Which of 11 crystals that contain gallium has a volume per atom of 23.81 Å³, within 0.50 Å³? This is found by calculations with rVV10 in VASP, one candidate at a time.

The table below gives the known mean atomic mass of every candidate.

```
candidate	structure	mean atomic mass (u)
Al2GaIn2N5	R3m	42
AlGa2B2N5	Imm2	26
LuGaIn2O6	P-6m2	57
GaInSe2	I4/mcm	86
ScGaGe2S5	P3m1	47
Ti4AlGaC2	P-6m2	39
GaSBr	Pmmn	61
AlGaIn2O6	P-6m2	42
AlGaS2Br2	Pmm2	53
GaAs	zinc blende	72
V3Ga	Pm-3n	56
```

Earlier results for crystals that contain gallium show that those with a higher mean atomic mass mostly have a larger volume per atom. This is used to guide the choice.

The search begins with AlGaIn2O6. It gives 11.77 Å³. Too low a value is found. Next comes GaInSe2, whose mean atomic mass is higher, at 86 u. The result is 26.86 Å³. A straight line through the last two results puts the target at a mean atomic mass of about 77 u. Of the crystals left, GaAs comes nearest, with 72 u. It gives 24.29 Å³. This crystal is accordingly the one looked for, and no further crystals are examined.